This search goes through 12 crystals that contain lead until one reaches a formation energy of 1.06 eV/atom within 0.10 eV/atom. Calculations use PBEsol in VASP 6.6.1, one candidate at a time. The candidates and their known mean atomic masses are listed here.

```
candidate,structure,mean atomic mass (u)
Pb4TeSe3,Pm-3m,149.2
CeWPb2S6,P4/mmm,93.1
Au4Pb2SbAs2P,Cm,150.5
CdPb3Se4,R-3m,131.2
ZrSnPb2O6,P4mm,72.0
WPb2,P6_222,199.4
Li6NiPb2,P-62m,57.2
ScNbPb2O6,Pmm2,64.8
Sc2ZrPbO6,I-42m,48.4
HgSnPb2Te4,Imm2,155.5
Sn9Pb,C2,127.6
ZnPbTe2,P3m1,131.9
```

For crystals that contain lead, earlier results link a higher mean atomic mass to a higher formation energy in most cases. This trend guides which candidate is tried next.

1. Starting with Sn9Pb, we obtain a formation energy of -0.01 eV/atom.
2. Below the target, so the search turns to a higher mean atomic mass. Au4Pb2SbAs2P, at 150.5 u, yields 0.06 eV/atom.
3. Too low. The next candidate, WPb2, has a higher mean atomic mass of 199.4 u and gives 1.03 eV/atom.

It is the crystal that was looked for, found after three runs.